The question is which of 10 crystals of space group R3m has a mean nearest-neighbour distance of 2.71 Å, to within 0.03 Å. The mean nearest-neighbour distance is calculated for one candidate at a time with UPET 0.3.1 at the PET-MAD-S 1.6 level.

The mean atomic mass is already known for every candidate and is listed in the following table.

| candidate | mean atomic mass (u) |
|---|---|
| In4BSb2P3 | 80.65 |
| AlGa2InAs4 | 72.62 |
| Ga3AlN4 | 36.52 |
| Ge3SnPb4 | 145.67 |
| Al4GaSbAs4 | 59.91 |
| Sr3TiMoO8 | 41.13 |
| Ga2In2Sb3P | 95.67 |
| AlIn4Sb3P2 | 91.35 |
| Cd3HgTe3S | 119.08 |
| B4As2PN | 29.76 |

For crystals of space group R3m, previous results indicate that the mean nearest-neighbour distance tends to be larger when the mean atomic mass is higher. This tendency informs which candidate is tried. The first candidate is In4BSb2P3, whose mean nearest-neighbour distance comes out at 2.49 Å. The next candidate, Ga2In2Sb3P, has a higher mean atomic mass, namely 95.67 u, since the last result was too low. Its value is 2.63 Å. To raise the result, a candidate with a higher mean atomic mass is needed, and Cd3HgTe3S (119.08 u) is calculated next, giving 2.69 Å. At 2.69 Å, the result for Cd3HgTe3S meets the target, and the search is complete after three runs.